Required biaxial strain in the (001) plane for a target band gap in TaNbO5 (P2/m)

This memo tracks a search on TaNbO5 (P2/m). The biaxial strain in the (001) plane is varied until the band gap is 4.705 eV within 0.020 eV. All runs use HSE06@PBE in GPAW. The input structures had already been relaxed using r2SCAN. The run grid is fixed at -2.4, -1.2, 0, +1.2 and +2.4 %. Points between these settings cannot be run.

Start at 0 %. Result: 4.618 eV. That is too low. One run does not show which way to go, so a second run is made at +1.2 %. It gives 4.530 eV.

A straight line through the last two runs reaches the target at about −1.2 %. The nearest available setting is −1.2 %. It gives 4.702 eV. That meets the target. −1.2 % gives 4.702 eV. The search took three runs.